### Picking a crystal by its change in volume per atom: a look at zinc-doped crystals that contain sulfur

Here the goal is a change in volume per atom of 0.45 %, to within 0.10 %, and the candidates are 15 zinc-doped crystals that contain sulfur. Using PBEsol in the unnamed plane-wave code, we calculate them one at a time. The distance to the site's neighbours of every candidate is known from previous calculations. Here they are:

| candidate | crystal structure | defect | mean distance to neighbours (Å) |
|---|---|---|---|
| CuBS2 | I-42d | Zn-doped, cell of 40 atoms | 2.295 |
| MgHgS2 | Cm | Zn-doped, cell of 32 atoms | 2.336 |
| Cu2GeS3 | Imm2 | Zn-doped, cell of 30 atoms | 2.328 |
| CdHgS2 | Pna2_1 | Zn-doped, cell of 32 atoms | 2.346 |
| CdAg2SnSeS3 | Cm | Zn-doped, cell of 32 atoms | 2.379 |
| Mg2AlAgS4 | I-42m | Zn-doped, cell of 40 atoms | 2.337 |
| AlAg2BS4 | I-4 | Zn-doped, cell of 40 atoms | 2.280 |
| BaYCuS3 | Cmcm | Zn-doped, cell of 36 atoms | 2.331 |
| CdAg2SiS4 | Pmn2_1 | Zn-doped, cell of 32 atoms | 2.354 |
| LiHS | Ama2 | Zn-doped, cell of 48 atoms | 2.344 |
| AlAgHg2S4 | I-42m | Zn-doped, cell of 40 atoms | 2.370 |
| In5AgSe4S4 | P-42m | Zn-doped, cell of 28 atoms | 2.400 |
| AlCu2BS4 | I-4 | Zn-doped, cell of 32 atoms | 2.288 |
| NiCuS2 | P3m1 | Zn-doped, cell of 36 atoms | 2.348 |
| MgIn4HgS8 | F-43m | Zn-doped, cell of 56 atoms | 2.368 |

Earlier results for zinc-doped crystals that contain sulfur offer a useful guide: those with a larger distance to the site's neighbours mostly have a smaller change in volume per atom.

First up is Zn-doped CdAg2SiS4, and its change in volume per atom is −1.70 %. The value lies below the target. A crystal with a smaller distance to the site's neighbours should help, so Zn-doped CuBS2 (2.295 Å) is next, giving 0.49 %. This crystal fits the target of 0.45 %, and the search ends here.